## Notes on biaxial strain in the (0001) plane and the target static permittivity of ScInN2 (R-3m)

Question: at which biaxial strain in the (0001) plane does the static permittivity of ScInN2 (R-3m) reach 38.00, within 0.30? Calculations with PBEsol in the unnamed code are used to find out. We can set up runs at -2.4, -1.6, -0.8 and 0 % and at no other setting.

The first setting tried is -2.4 %, which gives 36.48. Too low on the first run, which already used an extreme setting. The remaining choices all lie on one side. Trying -0.8 %: 40.31. A straight line through the last two runs reaches the target at about -1.77 %. The nearest available setting is -1.6 %, which gives 38.20. Close enough to 38.00. Stopped after three runs.